**Screening films with (11-20) faces that contain oxygen by their ionisation energy**

Our goal is an ionisation energy of 2.8 eV, within 0.1 eV, and the candidates are 16 films with (11-20) faces that contain oxygen. Each is calculated separately with PBE using the unnamed code. Before the search begins, it helps to recall the mean nearest-neighbour distance of each candidate, which earlier calculations have already provided. These values are given in the following table.

```
candidate         crystal structure    film  mean nearest-neighbour distance (Å)
KBrO3(11-20)                    R3m  12.1 Å                                1.906
Y2O3(11-20)                   P-3m1   9.2 Å                                2.208
Zn3CdO4(11-20)                 P3m1   6.7 Å                                1.952
Al2O3(11-20)                   R-3c   4.8 Å                                1.816
MgTiO3(11-20)                   R-3   5.1 Å                                1.894
LuGaO3(11-20)                   R3c  10.8 Å                                1.950
LaAgO2(11-20)              P6_3/mmc   9.6 Å                                2.116
CaSb2O6(11-20)                P-31m   5.3 Å                                1.975
LaGaO3(11-20)                  R-3c   5.6 Å                                2.020
MgAlInO4(11-20)                 R3m   6.6 Å                                1.920
MgZn2O3(11-20)                 P3m1   6.5 Å                                1.920
La2ScFeO6(11-20)              P-6m2   7.6 Å                                2.021
NaLaSeO(11-20)                  R3m   8.0 Å                                2.375
Li2TaSbO6(11-20)                R-3   5.2 Å                                1.919
RbScO2(11-20)              P6_3/mmc   8.2 Å                                2.233
ZnAlInO4(11-20)                 R3m   6.6 Å                                1.917
```

The choice of candidates is guided by what earlier results show for films with (11-20) faces that contain oxygen, namely that those with a larger mean nearest-neighbour distance mostly have a lower ionisation energy.

For the first candidate, MgZn2O3(11-20), the ionisation energy is found to be 5.7 eV. That result is too high, so a crystal with a larger mean nearest-neighbour distance comes next: RbScO2(11-20), whose mean nearest-neighbour distance is 2.233 Å. It gives 2.9 eV. With that, the search is over, since this crystal matches the target within the tolerance after two runs.